### A screen of crystals that contain strontium by transverse speed of sound

Out of 13 crystals that contain strontium, which one has a transverse speed of sound of 1.94 km/s (within 0.10 km/s)? To find out, we calculated the transverse speed of sound for the candidates one after the other, using PBEsol in GPAW 26.7.0.

The known mean atomic mass values of the candidates are these:

```
candidate,mean atomic mass (u)
SrMgSi (P4/nmm),47
Sr2SeS (P4/mmm),72
BaSrTi2O6 (Fm-3m),42
SrSe (rock salt),83
BaSrTiO4 (I4mm),48
SrCl2 (fluorite),53
BaSrTe2O6 (Pm),58
SrSiO3 (cubic perovskite),33
SrO (zinc blende),52
Sr2LuFeO6 (Fm-3m),50
Sr2TiPbO6 (P4/mmm),53
SrIn2 (P6/mmm),106
Sr3Ga3Si2GeH3 (R3),50
```

Our choice was guided by earlier results for crystals that contain strontium, where those with a higher mean atomic mass mostly have a lower transverse speed of sound.

First we calculated BaSrTi2O6: 4.56 km/s. The result is too high. SrIn2, with a mean atomic mass of 106 u, is a candidate with a higher mean atomic mass, and it gives 1.99 km/s. Since this is within the tolerance of the target, we can stop here.